### Crystals of space group R-3 screened for a given minimum optical phonon frequency

Calculations with r2SCAN+D3(BJ)-ATM in the unnamed code were run one candidate at a time to find which of 8 crystals of space group R-3 had a minimum optical phonon frequency of 131 cm⁻¹, within 4 cm⁻¹.

The table below gives the volume per atom for each candidate, taken from calculations made earlier.

```
candidate,volume per atom (Å³)
MgGeO3,9.6
CdGeO3,11.3
TiZnO3,10.2
TeSeO6,10.4
CaZnC2O6,10.6
ZnCdC2O6,10.3
ZnGeO3,9.8
Ba2LaTaO6,16.1
```

Among crystals of space group R-3, earlier results indicated that the minimum optical phonon frequency was mostly lower where the volume per atom was larger. The search was guided by this.

1. We started with MgGeO3, which gave 206 cm⁻¹.
2. With the result too high, we chose CdGeO3, whose volume per atom of 11.3 Å³ was larger. Its calculation gave 115 cm⁻¹.
3. The last two results, joined by a straight line, suggested a volume per atom of about 11.0 Å³. The next run was therefore for CaZnC2O6, at 10.6 Å³, and gave 130 cm⁻¹.

That result matched 131 cm⁻¹ within the tolerance, so the search stopped after three runs.